I searched for the pressure at which the calculated lattice parameter a of CO2 (rutile) equals 3.9651 Å within 0.0300 Å. All runs used HSE06+D3 in VASP. I could run the calculations only at the following settings: 0, 2, 4 and 8 GPa.

The starting point was 0 GPa, where the value came out as 4.3426 Å. It is known that pressure usually shortens the lattice parameters. Because the current value was too high, this pointed to 4 GPa as the next setting, and the run there gave 3.9738 Å. This is within the tolerance, so the search ended there after two runs.